For MnFe3Ni12 (P4/mmm), the biaxial strain in the (001) plane is varied until the density equals 8.71 g/cm³ within 0.01 g/cm³. Each run uses SevenNet-0 in SevenNet 0.13.0. The settings at which a run can be performed are -1.6, -0.8, 0, +0.8 and +1.6 %, and no intermediate values are available.

The search starts at 0 %, which gives 8.66 g/cm³. -1.6 % is chosen next because the value so far is too low and stretching a crystal usually lowers its density. It gives 8.76 g/cm³.

By a linear estimate through the last two points, the target lies at about -0.80 %. The next run uses -0.8 % and yields 8.71 g/cm³. That lies within the tolerance, so no further run is needed. Total: three runs.

The following table records each run in the sequence in which it was performed.

| strain (%) | density (g/cm³) |
|---|---|
| 0 | 8.66 |
| -1.6 | 8.76 |
| -0.8 | 8.71 |